### Selecting from crystals that contain antimony by volume per atom

Target: a volume per atom of 24.7 Å³ within 0.4 Å³, among 11 crystals that contain antimony. Each candidate is calculated in turn with PBE in VASP. Each candidate with its mean atomic mass, known beforehand:

| candidate | mean atomic mass (u) |
|---|---|
| NaSbO2 (C2/c) | 44 |
| In2BSb2P (C2/m) | 86 |
| Ga2In2SbP3 (Amm2) | 73 |
| Mn4Sb3As (P-6m2) | 82 |
| Ga2In2SbAs2P (C2) | 84 |
| Al8Sb3P2N3 (P3m1) | 43 |
| Er8FeGe2Sb4 (I-42m) | 135 |
| KNaSb2O6 (R3) | 40 |
| Ir2Sb (antifluorite) | 169 |
| Al3GaIn2Sb6 (Cm) | 93 |
| Li2PbSbN (P4/mmm) | 71 |

Earlier results for crystals that contain antimony show that a higher mean atomic mass mostly goes with a larger volume per atom. This guides the choice of candidates. Li2PbSbN first. Its volume per atom comes out as 18.3 Å³. Below the target, so a higher mean atomic mass is tried next. Er8FeGe2Sb4, at 135 u, gives 24.4 Å³. Close enough to 24.7 Å³, so this is the crystal sought.